Which strain along [001] under uniaxial stress gives In8Te6SeS (Cmm2) a volume per atom of 33.2 Å³, within 0.1 Å³? To find out, we calculate the volume per atom with PBE in VASP at several settings. The choice is restricted to 0, +1, +2 and +3 %, since these are the only settings at which a run can be made.

Starting at +1 %, we find 32.8 Å³. So far the value is too low. Physics gives a clear hint here: stretching a crystal usually gives it more volume. Following that hint, we move to +2 % and obtain 33.0 Å³. Drawing a straight line through the last two results, we expect the target at roughly +3.0 %. We run at +3 %, the closest available setting, and obtain 33.2 Å³. The search is finished, since this value is close enough to 33.2 Å³. It took three runs.